The target is a lattice parameter a of 4.5879 Å for MoSeO4 (Cmmm), with a tolerance of 0.0030 Å. We vary the pressure and calculate each setting with PBEsol in VASP. We can run the calculation at 0, 2.5, 5 and 7.5 GPa, and at no other setting.

Our starting point is 7.5 GPa, which gives 4.5427 Å. The result so far is too low, and pressure usually shortens the lattice parameters. On that basis the search continues with 5 GPa, which returns 4.5633 Å. Drawing a straight line through the last two results, we expect the target at about 2.0 GPa. The nearest setting we can use is 2.5 GPa, and it gives 4.5866 Å. This is within the tolerance, so the search ends here.